**The hunt through tellurium vacancies in crystals that contain selenium for a given defect formation energy**

The goal is a crystal with a defect formation energy of 2.09 eV, within 0.03 eV, from a pool of 8 tellurium vacancies in crystals that contain selenium. Calculations with PBE+D3(BJ), run in GPAW 26.7.0, check the candidates one by one. The table shows the maximum shift of a host atom for every candidate, taken from earlier calculations.

```
candidate     crystal structure                                               defect  max. shift of a host atom (Å)
WMo3Te2Se6                 P3m1           Te vacancy (site 2 of 2), cell of 35 atoms                           0.06
Ga2TeSe                      Cm           Te vacancy (site 1 of 3), cell of 35 atoms                           0.53
Ga4Te2SeS                  P3m1           Te vacancy (site 1 of 2), cell of 31 atoms                           0.31
Mo4Te3SeS4                 P3m1           Te vacancy (site 2 of 3), cell of 35 atoms                           0.10
GaIn3Te2Se2                P3m1           Te vacancy (site 1 of 2), cell of 31 atoms                           0.38
Ga8Te3Se3S2                P3m1           Te vacancy (site 1 of 3), cell of 47 atoms                           0.56
WMo3Te2Se3S3                 Pm  Te vacancy (next to 1 Mo and 2 W), cell of 23 atoms                           0.12
GaInTeSe                   P3m1          Te vacancy (next to 3 Ga), cell of 31 atoms                           0.25
```

Within tellurium vacancies in crystals that contain selenium, earlier results link a larger maximum shift of a host atom to a lower defect formation energy in most cases. That link steers the choice.

We begin with the Te vacancy in GaIn3Te2Se2. Its defect formation energy comes out as 1.64 eV.

The value falls short, which calls for a smaller maximum shift of a host atom. Next comes the Te vacancy in WMo3Te2Se3S3, with 0.12 Å, and it yields 2.36 eV.

The last two results, taken along a straight line, suggest a maximum shift of a host atom of about 0.22 Å. Among the remaining candidates, the Te vacancy in GaInTeSe with 0.25 Å lies closest. Its result is 2.57 eV.

Against the rule of thumb, the Te vacancy in GaInTeSe takes us further from the target. The maximum shift of a host atom is evidently not the only thing that counts, and the search continues. Since the result is too high, the search turns to the Te vacancy in Ga4Te2SeS, whose maximum shift of a host atom is larger at 0.31 Å. Its result is 2.09 eV.

That is close enough to the target to end the search, after four runs, with this crystal.